**Crystals that contain boron and their densities: finding the one we needed**

We had 8 crystals that contain boron and wanted one with a density of 8.037 g/cm³, give or take 0.200 g/cm³. Each candidate took its own r2SCAN+D3(BJ)+SOC calculation in the unnamed plane-wave code, one after the other. What we knew going in was the mean atomic mass of each candidate, shown below.

| candidate | structure | mean atomic mass (u) |
|---|---|---|
| AlBAsN | P-6m2 | 32 |
| AlBSbN | P-6m2 | 43 |
| Mo3B2 | P4/mbm | 62 |
| BP | R-3m | 21 |
| V3B2 | P4/mbm | 35 |
| Nb3B2 | P4/mbm | 60 |
| Ta3B2 | P4/mbm | 113 |
| AlBPN | P-6m2 | 21 |

For crystals that contain boron, earlier results suggested that when the mean atomic mass was higher, the density was mostly higher too. That steered the choice. The first candidate was AlBSbN, and its density came out as 4.228 g/cm³. The value was too low. Next came Mo3B2, a crystal with a higher mean atomic mass (62 u), and it gave 9.153 g/cm³. Going by a straight line through the two latest results, we wanted a mean atomic mass near 58 u. That pointed to Nb3B2, with 60 u, which gave 7.970 g/cm³. That result met the target, and we were done after three runs.